The task is to find which of 11 crystals of space group P4mm that contain silicon has a maximum zone-centre phonon frequency without LO shift of 371.72 cm⁻¹, within 4.00 cm⁻¹. The maximum zone-centre phonon frequency without LO shift is calculated for one candidate at a time, with PET-OMat-S in UPET. Earlier calculations give the volume per atom for every candidate. They are listed below.

\begin{tabular}{lr}
\hline
candidate & volume per atom (Å³) \\
\hline
CaIn2Si2 & 28.47 \\
Co2Pd2PtSi5 & 12.91 \\
BaIn2Si2 & 32.61 \\
NiPtRu3Si5 & 12.80 \\
LaCeCo2Si2 & 19.37 \\
Co3PtSi4 & 12.25 \\
CaAl2Si2 & 23.95 \\
CaGa2Si2 & 24.23 \\
CoRuSi2 & 12.40 \\
CoPdSiGe & 13.70 \\
TaNi2Si & 12.84 \\
\hline
\end{tabular}

For crystals of space group P4mm that contain silicon, earlier results link volume per atom and maximum zone-centre phonon frequency without LO shift. A higher value of one mostly comes with a lower value of the other. The choice of candidates follows this.

The first candidate is CaIn2Si2. Its maximum zone-centre phonon frequency without LO shift comes out as 352.09 cm⁻¹. This is below the target. The next crystal is CaGa2Si2, whose volume per atom of 24.23 Å³ is smaller. It gives 312.07 cm⁻¹. The result for CaGa2Si2 departs from the expected trend. The volume per atom does not account for everything. Further candidates follow. Since the value is too low, the next candidate should have a smaller volume per atom. We choose CoPdSiGe (13.70 Å³), which gives 345.05 cm⁻¹. Too low a value calls for a smaller volume per atom. The next candidate is Co3PtSi4, at 12.25 Å³. The result is 395.61 cm⁻¹. A linear estimate gives about 12.94 Å³ for the volume per atom. Among the remaining crystals, Co2Pd2PtSi5 at 12.91 Å³ is nearest. It gives 373.82 cm⁻¹. The target of 371.72 cm⁻¹ is reached within the tolerance. This crystal is the answer, found after five runs.